# The elastic constant C11 across crystals with the spinel structure that contain oxygen: finding a match

Which of 8 crystals with the spinel structure that contain oxygen has an elastic constant C11 of 137.1 GPa, give or take 5.0 GPa? To answer this, we calculate the elastic constant C11 of one candidate after another, using rigid-ion Morse in LAMMPS. Earlier calculations already give the mean nearest-neighbour distance for each candidate, as listed in the following table.

| candidate | mean nearest-neighbour distance (Å) |
|---|---|
| Sc2ZnO4 | 2.049 |
| ZnAl2O4 | 1.914 |
| MgAl2O4 | 1.917 |
| Al2NiO4 | 1.916 |
| Mg2SnO4 | 1.976 |
| Mg2SiO4 | 1.769 |
| Mg2ZrO4 | 2.040 |
| Mn2SiO4 | 1.795 |

For crystals with the spinel structure that contain oxygen, earlier results suggest that a larger mean nearest-neighbour distance mostly goes with a lower elastic constant C11. This trend helps us decide which candidate to try next.

As a first candidate we take Mg2SnO4, which gives 173.5 GPa. Because the value is above the target, we look for a larger mean nearest-neighbour distance and take Mg2ZrO4 (2.040 Å). Its result is 139.6 GPa. This is close enough: Mg2ZrO4 gives 139.6 GPa, which meets the target of 137.1 GPa. In all, we needed two runs.